**Steering MgCl2 (single layer) towards a target mean nearest-neighbour distance through the share of Cl replaced by Br**

Calculations with PBEsol, run in VASP 6.6.1, are used to find the share of Cl replaced by Br that brings the mean nearest-neighbour distance of MgCl2 (single layer) to 2.4947 Å, allowing 0.0070 Å either way. The calculations can only be run at a fixed set of settings, however: 0, 16.7, 66.7, 83.3 and 100 %.

A first calculation at 66.7 % comes out at 2.5728 Å. This is above the target, but one run alone cannot say in which direction to move. A second run at 0 % gives 2.4967 Å. The run at 0 %, with 2.4967 Å, meets the target, so we can stop after two runs.